To find a Debye temperature of 456.24 K, within 10.00 K, among 12 crystals of space group Pmm2, I ran PET-OMAD-S calculations in UPET for one candidate after another. For each candidate, the volume per atom from earlier calculations is as follows.

```
candidate     volume per atom (Å³)
Zr2WMoSi4Ge4                15.414
Ti2TaMoSi4                  14.660
GaIn3As3N                   23.185
LiScTeS                     21.705
Ga4SbAs2P                   23.290
HgSnTeS                     27.050
CuRu3                       12.947
CuAg2Sn                     16.753
Al4SbAs2P                   23.599
TaMoC2                      10.713
Al3InAs3P                   23.445
B4SbAs2P                    14.004
```

Among crystals of space group Pmm2, a larger volume per atom has generally gone together with a lower Debye temperature in earlier results. The selection here is guided accordingly. For the first candidate, Ga4SbAs2P, the Debye temperature comes out as 303.94 K. Too low, so CuAg2Sn was next, as its volume per atom of 16.753 Å³ is smaller. The result was 237.40 K. For CuAg2Sn, the outcome departed from the target instead of approaching it, indicating that the volume per atom is only a rough guide. Since the result is below the target, I chose a crystal with a smaller volume per atom, namely TaMoC2 (10.713 Å³), which gave 570.13 K. A linear estimate from the last two points places the target near a volume per atom of 12.780 Å³. The closest remaining candidate is CuRu3, at 12.947 Å³, which yielded 450.83 K. With this result, the crystal sought has been found, after four runs.